This page follows a search among 12 films that contain selenium for an ionisation energy of 6.37 eV, within 0.07 eV. Each candidate gets its own HSE06@PBE calculation in GPAW. All structures come from a prior relaxation with PBE.

The following table gives the band gap of the candidates, taken from earlier calculations.

| candidate | crystal structure | film | band gap (eV) |
|---|---|---|---|
| Zn3CdHg2Se6(010) | Cm | 12.7 Å | 1.6 |
| SnSeS(110) | Imma | 5.4 Å | 1.7 |
| Y2Se2S(11-20) | P-6m2 | 8.8 Å | 1.8 |
| ZnCdSeS(11-20) | P3m1 | 4.1 Å | 3.4 |
| Mg6Te2SeS3(10-10) | P31m | 12.8 Å | 3.3 |
| Pb3TeSeS(11-20) | P3m1 | 8.9 Å | 1.7 |
| Zn4TeSeS2(010) | Cm | 6.1 Å | 3.0 |
| Cd3Hg3Te2Se4(11-20) | – | 7 Å, Se at the surface | 1.3 |
| ZrHfSeO3(010) | – | 10 Å, Se at the surface | 3.1 |
| Zn3SeS2(10-10) | – | 10 Å, Se at the surface | 2.8 |
| ZnCdTeSe(11-20) | P3m1 | 6.5 Å | 2.5 |
| MgCdSeS(11-20) | R3m | 8.4 Å | 3.0 |

For films that contain selenium, earlier results link a larger band gap to a higher ionisation energy in most cases, and we pick candidates accordingly. Our first calculation, for Pb3TeSeS(11-20), yields 5.16 eV. This is too low, so we move to a crystal with a larger band gap: Zn4TeSeS2(010), with 3.0 eV. It gives 6.36 eV. This crystal meets the target of 6.37 eV, so the search ends after two runs.